### Matching a wanted defect formation energy within a set of boron vacancies

Among 15 boron vacancies, one with a defect formation energy of 2.458 eV, within 0.400 eV, is sought. Calculations with PBEsol in VASP are run one candidate at a time. We start from known values of the outward shift of the neighbours. Earlier calculations give them for all candidates, as listed below.

| candidate | crystal structure | defect | mean outward shift of neighbours (Å) |
|---|---|---|---|
| AlBN2 | P3m1 | B vacancy, −1.6% biaxial strain in the (0001) plane, cell of 35 atoms | 0.3 |
| GaBO3 | R-3c | B vacancy, cell of 39 atoms | 0.0 |
| WB2 | P6_3/mmc | B vacancy (site 1 of 3), cell of 47 atoms | 0.0 |
| FeNiB2 | Amm2 | B vacancy (site 2 of 2), cell of 23 atoms | 0.0 |
| BaB6 | R-3m | B vacancy, +3% biaxial strain in the (111) plane, cell of 27 atoms | 0.1 |
| MoB2 | R-3m | B vacancy (site 2 of 2), cell of 23 atoms | -0.1 |
| Sc2BC2 | I4/mmm | B vacancy, −0.75% biaxial strain in the (001) plane, cell of 24 atoms | 0.2 |
| FeCo2NiB4 | Amm2 | B vacancy (next to 2 B, 3 Co, 2 Fe and 2 Ni), cell of 23 atoms | 0.0 |
| NbMoB4 | Pmmm | B vacancy (site 1 of 2), cell of 23 atoms | 0.0 |
| GdB6 | Pm-3m | B vacancy, cell of 27 atoms | -0.1 |
| GaPbBO4 | Pnma | B vacancy, cell of 27 atoms | 0.3 |
| RuB2 | Pmmn | B vacancy, cell of 23 atoms | -0.1 |
| LaNi2B2C | I4/mmm | B vacancy, cell of 29 atoms | 0.0 |
| NiB | Cmcm | B vacancy, cell of 23 atoms | 0.0 |
| Al2GaB3N6 | Cm | B vacancy (site 2 of 3), cell of 35 atoms | 0.3 |

We choose candidates using a trend in earlier results for boron vacancies. In these, the defect formation energy is mostly higher when the outward shift of the neighbours is larger.

The first candidate is the B vacancy in GaPbBO4. Its defect formation energy comes out at 10.390 eV. The result is above the target. The next choice is the B vacancy in WB2, with a smaller outward shift of the neighbours of 0.0 Å. It gives 2.712 eV. This is the crystal we were looking for. No more candidates are needed.